## The effective hole mass of crystals that contain silicon and the search for a target value

This part of the report searches 9 crystals that contain silicon for one with an effective hole mass of 0.57 mₑ, within 0.06 mₑ, and the effective hole mass of each candidate is calculated in turn with RPBE in VASP. For the structures, I used geometries that had been relaxed earlier with PBE.

The table below gives the band gap for each candidate, taken from earlier calculations.

| candidate | band gap (eV) |
|---|---|
| Si4PbC5 (R3m) | 0.448 |
| Li2Be2SiS (P4mm) | 0.583 |
| ZrHf2Si4SnO16 (Immm) | 2.171 |
| Mg4Ti2SiGeO12 (R3) | 3.273 |
| Cd4SiGeSn2O12 (R-3) | 0.955 |
| ZrHfSiGeO8 (I-4m2) | 4.662 |
| ZnSiS3 (R3c) | 0.428 |
| SiPb2O4 (I4/mmm) | 1.405 |
| SiGe5N8 (R-3m) | 2.111 |

For crystals that contain silicon, earlier results indicate that a larger band gap usually goes together with a larger effective hole mass. This helped in deciding which candidate to try. I started with ZrHfSiGeO8, and its effective hole mass comes out as 2.92 mₑ. Since the result is too high, I chose a crystal with a smaller band gap next, namely Si4PbC5 (0.448 eV), and it gives 0.61 mₑ. This meets the target of 0.57 mₑ within the tolerance, so the search ends with this crystal after two runs.